We want a crystal with a density of 7.7 g/cm³, within 0.3 g/cm³, from a list of 15 crystals of two elements. Method: LDA, program: VASP, one candidate per run.

The mean atomic mass of each candidate is already known:

```
candidate    structure  mean atomic mass (u)
AlAs       zinc blende                  51.0
GeSn          wurtzite                  95.7
MnSe2             Pa-3                  71.0
CeO2          I4_1/amd                  57.4
AgMo           WC type                 101.9
PtRu3       Cu3Au type                 124.6
SiC7             P-43m                  14.0
VMo3              Immm                  84.7
RhSn         NiAs type                 110.8
CdTe          wurtzite                 120.0
Co3Rh           P2_1/m                  69.9
GaAs              Pa-3                  72.3
PdSi              Pnma                  67.3
PbBi              R-3m                 208.1
NbN             I4_1md                  53.5
```

Earlier work on crystals of two elements suggests a rule of thumb: where the mean atomic mass is higher, the density is mostly higher too. We follow it here.

1. Co3Rh goes first and gives 10.6 g/cm³.
2. The last result is above the target, so the search moves to a lower mean atomic mass. SiC7, with 14.0 u, gives 3.5 g/cm³.
3. The linear estimate points to a mean atomic mass of about 47.1 u. Closest among the rest is AlAs, with 51.0 u. Result: 3.8 g/cm³.
4. Below target. Next is PdSi, with a higher mean atomic mass (67.3 u). Result: 7.8 g/cm³.

This one fits 7.7 g/cm³ within the tolerance, so the search ends here after four runs.